### Screening point defects in crystals that contain zirconium for a wanted change in volume per atom

We are looking among 15 point defects in crystals that contain zirconium for one with a change in volume per atom of 1.7 %, to within 0.1 %. Each candidate is calculated separately with PBE+D3(BJ) in VASP 6.6.1. The following table collects the distance to the site's neighbours of the candidates from earlier calculations.

| candidate | crystal structure | defect | mean distance to neighbours (Å) |
|---|---|---|---|
| ZrHf2SeS5 | P3m1 | 12.5% V | 2.4866 |
| ZrSnSe4 | P2/m | Te-doped, cell of 24 atoms | 2.9156 |
| ZrHf2Se3S3 | P3m1 | Cl-doped, cell of 36 atoms | 2.6684 |
| ZrHf3Te3Se5 | Pm | Cl-doped, cell of 24 atoms | 2.6882 |
| ZrHfSnS6 | P3m1 | Se-doped, cell of 36 atoms | 2.6781 |
| Zr2Pt3Se8S2 | P-3m1 | Cl-doped, cell of 45 atoms | 2.7199 |
| ZrTiS4 | P-3m1 | 3.12% P | 2.4586 |
| ZrHfTi2S8 | P2/m | V-doped, cell of 24 atoms | 2.4019 |
| ZrTiCl6 | P-31m | 16.7% Se | 2.4896 |
| ZrHfSnSe6 | P3m1 | Ta-doped, cell of 36 atoms | 2.6214 |
| Zr2Te2SeS | P3m1 | Br-doped, cell of 24 atoms | 2.8217 |
| ZrSnSe2S2 | P3m1 | 25% As | 2.8105 |
| Zr2Hf3Te5S5 | P3m1 | 25% Sc | 2.4823 |
| ZrCl3 | P6_3/mcm | Ta-doped, cell of 24 atoms | 2.4805 |
| ZrHfSe3S3 | Pm | P-doped, cell of 32 atoms | 2.7402 |

Among point defects in crystals that contain zirconium, a larger distance to the site's neighbours mostly goes with a larger change in volume per atom, according to earlier results. This tells us where to look first.

1. The first candidate is P-doped ZrHfSe3S3. Its change in volume per atom comes out as -0.4 %.
2. Too low. The next candidate is Te-doped ZrSnSe4, with a larger distance to the site's neighbours of 2.9156 Å, and it gives 1.7 %.

This is close enough to the target of 1.7 %, and the search ends with this crystal after two runs.